This section searches 13 crystals that contain boron for a mean nearest-neighbour distance of 2.160 Å, with a tolerance of 0.020 Å. The mean nearest-neighbour distance of each candidate is computed in turn with UPET at the PET-OMAD-S level.

The mean atomic mass of each candidate is already known and is listed below.

```
candidate          mean atomic mass (u)
Sc3ZrB2C4 (Amm2)                   29.6
BP (wurtzite)                      20.9
ZrV2B6 (R-3m)                      28.7
B4Sb3As (I-42m)                    60.4
LiCuB2C2 (Imm2)                    19.4
ScHfB4 (Pmmm)                      44.4
MgSc3B8 (P6/mmm)                   20.5
BBiAsP (R3m)                       81.4
Al2BSb2As (P3m1)                   63.9
AlGa2BN4 (P3m1)                    29.2
Al6GaBSb8 (P-42m)                  76.0
SrTiB4C4 (P4/m)                    22.7
Ba3BPO7 (P6_3mc)                   47.1
```

For crystals that contain boron, earlier results indicate that the mean nearest-neighbour distance is mostly larger when the mean atomic mass is higher. This rule guided the next choice.

Starting with ZrV2B6, the calculated mean nearest-neighbour distance is 1.943 Å. Too low a value calls for a higher mean atomic mass. The next candidate, Ba3BPO7 with 47.1 u, gives 1.777 Å. This result for Ba3BPO7 does not follow the rule of thumb, as it is further from the target. Other factors besides mean atomic mass must matter. Because the result is too low, BBiAsP is calculated next, as its mean atomic mass of 81.4 u is higher. It gives 2.166 Å. This is the crystal being searched for, and the search ends after three runs.